# Biaxial strain in its plane as a control on the mean nearest-neighbour distance of ZrSnS4 (single layer)

At which biaxial strain in its plane does the mean nearest-neighbour distance of ZrSnS4 (single layer) come to 2.5511 Å, within 0.0006 Å? Calculations with WC in GPAW are used to answer this. The available settings were limited to -0.5, 0, +0.5 and +1 %.

At 0 %, the first run yields 2.5474 Å.

So far the result is too low, and because stretching a crystal usually moves its atoms apart, the search moves to +0.5 %. There the calculation gives 2.5511 Å.

With this value inside the tolerance, the search stops after two runs.